### Finding a crystal with a chosen minimum direct gap among crystals that contain magnesium

The question is which of 12 crystals that contain magnesium reaches a minimum direct gap of 4.165 eV, to within 0.100 eV. Each candidate is calculated in turn using r2SCAN in VASP.

Values of formation energy from earlier calculations are collected for all candidates in the following table.

\begin{tabular}{lr}
\hline
candidate & formation energy (eV/atom) \\
\hline
MgCdPb2O4 (Pm) & -1.57 \\
Mg3Zn2CdTe6 (P3m1) & -0.79 \\
MgSiSnO5 (Amm2) & -2.40 \\
MgGeP2 (I-42d) & -0.40 \\
Mg2AlCuTe4 (I-42m) & -0.72 \\
MgZnO2 (P-6m2) & -2.29 \\
MgSc2O4 (I4/mmm) & -3.18 \\
MgS (rock salt) & -1.68 \\
MgSn2O3 (Cmm2) & -1.76 \\
MgSnPb2Te4 (P2/m) & -0.55 \\
MgZn2Se3 (P3m1) & -1.04 \\
Mg4TiSnO8 (F-43m) & -2.87 \\
\hline
\end{tabular}

The choice was guided by earlier results for crystals that contain magnesium, among which those with a higher formation energy mostly have a smaller minimum direct gap.

We start with MgS, which gives a minimum direct gap of 4.665 eV. The value lies above the target. The next candidate, MgZn2Se3, has a higher formation energy of -1.04 eV/atom and gives 2.114 eV. A straight line through the last two results suggests a formation energy near -1.55 eV/atom. Of those remaining, MgCdPb2O4 (-1.57 eV/atom) is closest, and it gives 2.482 eV. The search ends here without a match. After three runs, the results and the search rule place the formation energy of the wanted crystal between -1.68 eV/atom and -1.57 eV/atom, but no remaining candidate falls in that interval. MgS came closest at 4.665 eV.